Films with (110) faces: selection by electron affinity

For 10 films with (110) faces, the question is which one reaches an electron affinity of 4.72 eV within 0.07 eV. One candidate after another is calculated with HSE06, using VASP 6.6.1. For the relaxation of the structures, which was done first, PBEsol was used. Values of the band gap, taken from earlier calculations, are shown for every candidate in the table.

```
candidate          crystal structure                    film  band gap (eV)
GeSn(110)                zinc blende        10.8 Å, H-capped           1.18
InAlN2(110)                    I-42d                  10.0 Å           2.14
ScAlN2(110)                   P4/mmm                  12.9 Å           2.36
BeTe(110)                zinc blende                  11.9 Å           2.38
AlN(110)                 zinc blende                   4.6 Å           2.80
Hg2SeS(110)                        –   9 Å, S at the surface           1.31
HgS(110)                 zinc blende                  10.4 Å           1.37
Ti3Sn3Se2S10(110)                  –  8 Å, Se at the surface           1.32
AlP(110)                 zinc blende                   5.8 Å           1.04
AlSb(110)                zinc blende                   4.4 Å           2.03
```

Earlier results for films with (110) faces show that those with a larger band gap mostly have a smaller electron affinity, and this guides the choice.

The search starts with BeTe(110), whose electron affinity is found to be 3.34 eV.

This is too low, so a crystal with a smaller band gap comes next: HgS(110), whose band gap is 1.37 eV. It gives 4.68 eV.

That crystal meets the target of 4.72 eV, and the search stops here.